The task is to find, among 10 crystals of space group Pm, a crystal whose shear modulus is 35 GPa to within 2 GPa. Each candidate is calculated separately using UPET 0.3.1 with PET-OMat-S.

The table below gives the mean nearest-neighbour distance of each candidate, as known from earlier calculations.

```
candidate	mean nearest-neighbour distance (Å)
GaIn2TlSb4	2.7961
K8ZnHgAs2P2	2.9266
Co10NiRh5	2.5000
AlAuIr3B7	1.9997
Ni2PtRuSi2Ge2	2.3860
Ta2PtWSi2Ge2	2.5560
Al3In5Sb6P2	2.6332
Hg3Pt3Sn2	2.7568
AlSb5P6	2.5739
Ni2PtIrSi2Ge2	2.3716
```

Among crystals of space group Pm, earlier results show that a larger mean nearest-neighbour distance mostly goes with a lower shear modulus. I let this guide which candidate to try. Starting with Al3In5Sb6P2, I get 24 GPa for the shear modulus. The value is below the target. I therefore chose Co10NiRh5, with its smaller mean nearest-neighbour distance of 2.5000 Å, and got 87 GPa. Drawing a straight line through the two latest results suggests a mean nearest-neighbour distance of roughly 2.6099 Å. The closest remaining crystal is AlSb5P6, at 2.5739 Å, which yields 19 GPa. A straight line through the last two results puts the target at a mean nearest-neighbour distance of about 2.5565 Å. Of the remaining candidates, Ta2PtWSi2Ge2 comes nearest (2.5560 Å), and it gives 34 GPa. This is the crystal I was looking for, so the search ends after four runs.